Which biaxial strain in its plane gives W3Se5S (single layer) a mean nearest-neighbour distance of 2.4705 Å within 0.0006 Å? Calculations with PBEsol in GPAW 26.7.0 answer this. Calculations are available only at 0, +0.5, +1 and +2 %.

A first calculation at +2 % returns 2.4798 Å. Because stretching a crystal usually moves its atoms apart, a value that is too high points to +1 % as the next setting. That run gives 2.4734 Å. A straight line through the last two results puts the target near +0.55 %. We run the nearest available setting, +0.5 %, and get 2.4703 Å. This meets the target within the tolerance, which ends the search.